The aim is to find the strain along [11-20] under uniaxial stress at which the transverse strain of CoRh (P-3m1) reaches -0.20 %, within 0.04 %. Calculations with SevenNet-0 in SevenNet 0.13.0 are used to answer this. Only the settings -1, -0.5, +0.5 and +1 % were available for the runs.

A first calculation at -0.5 % returns 0.18 %. At this point the result is too high. It is known that a crystal that is stretched in one direction usually shrinks across it. This points the search toward +1 %, where the value is -0.38 %. A linear estimate from the last two results places the target near +0.52 %, so the next run is at +0.5 %, the closest available setting. It yields -0.19 %. That value is close enough to the target of -0.20 %, and no further runs are needed.

Each run mentioned above appears in the table that follows, in the order in which it was performed.

\begin{tabular}{lr}
\hline
strain (\%) & transverse strain (\%) \\
\hline
-0.5 & 0.18 \\
1 & -0.38 \\
0.5 & -0.19 \\
\hline
\end{tabular}